Target Debye temperature: a search among crystals that contain zinc

The question is which of 11 crystals that contain zinc has a Debye temperature of 193.4 K, within 20.0 K. We calculate the Debye temperature one candidate at a time with PET-OMAD-S+D3(BJ) in UPET 0.3.1. The mean nearest-neighbour distance for each candidate is already known from earlier calculations:

| candidate | structure | mean nearest-neighbour distance (Å) |
|---|---|---|
| Zn5Te2Se2S | Imm2 | 2.43 |
| Zn3AlGaN4 | Cc | 1.87 |
| Zn3TeSe2 | P6_3mc | 2.44 |
| MgZnHgS3 | P3m1 | 2.37 |
| ZnO | wurtzite | 1.96 |
| ZnCdTe2 | P3m1 | 2.65 |
| Zn2Cd2TeS3 | P3m1 | 2.41 |
| Zn7Se3S4 | R3m | 2.33 |
| Zn3GaBN4 | Cc | 1.75 |
| Mg3Zn3Al4N8 | C2 | 1.93 |
| ZnGeN2 | R-3m | 2.06 |

Among crystals that contain zinc, those with a larger mean nearest-neighbour distance mostly have a lower Debye temperature, judging by earlier results. That shapes which candidate we try.

Starting with Zn3TeSe2, we get a Debye temperature of 246.3 K. The result is above target, so a larger mean nearest-neighbour distance is called for. ZnCdTe2 has 2.65 Å and comes out at 185.3 K. The search is done, since this crystal is the match. Total: two runs.